The aim is to find the pressure that brings the lattice parameter c of MgCdS2 (R-3m) to 17.7198 Å, with a tolerance of 0.0300 Å. Runs were done with r2SCAN+D3(BJ) in VASP 6.6.1. Only a fixed set of settings can be used for the runs, namely 0, 4, 8 and 12 GPa.

A first calculation was made at 0 GPa, giving 18.3896 Å. The value so far is too high. Since pressure usually shortens the lattice parameters, the next run uses 8 GPa, which gives 17.9171 Å. A straight line through the last two runs reaches the target at about 11.3 GPa. The nearest available setting is 12 GPa, which gives 17.7327 Å. The result is close enough to the target of 17.7198 Å, and three runs were needed in total.